Screening crystals of four elements for a wanted value of the Debye temperature

Which of 16 crystals of four elements has a Debye temperature of 458.60 K, within 10.00 K? The Debye temperature is calculated for one candidate at a time with PBE in CP2K.

The following values of mean nearest-neighbour distance come from earlier calculations on the candidates.

| candidate | structure | mean nearest-neighbour distance (Å) |
|---|---|---|
| AlGaSbP | Pmm2 | 2.4961 |
| InSbAsN | P3m1 | 2.3813 |
| HfCu2HgS4 | I-42m | 2.3805 |
| Sr6SnPbO2 | Fm-3m | 2.8315 |
| LuGa2InO6 | P-3m1 | 2.0222 |
| Al3Ga2InP6 | P31m | 2.4005 |
| PbSbPO6 | P312 | 1.8789 |
| TiAlCoAg | P4mm | 2.5794 |
| ScGaCu2O4 | P-3m1 | 1.9181 |
| HfTiCN | P4/mmm | 2.2098 |
| ScGaAu2S4 | P-3m1 | 2.3657 |
| CsRbICl | R3m | 3.5562 |
| Ba2HfPbO6 | Fm-3m | 2.2769 |
| TiAlCoPt | Pmmm | 2.6246 |
| GaIn2As2P | Imm2 | 2.5561 |
| SnPbSeS | R3m | 2.9695 |

Among crystals of four elements, a larger mean nearest-neighbour distance has mostly gone together with a lower Debye temperature in earlier results. The search uses this as a guide. The first candidate is CsRbICl, with a Debye temperature of 118.02 K. Because the last result falls short of the target, GaIn2As2P is taken next for its smaller mean nearest-neighbour distance of 2.5561 Å. Its result is 266.57 K. The result lies below the target, which points to a smaller mean nearest-neighbour distance. The next candidate is LuGa2InO6, with 2.0222 Å, and it gives 465.22 K. LuGa2InO6 meets the target of 458.60 K with 465.22 K, after three runs.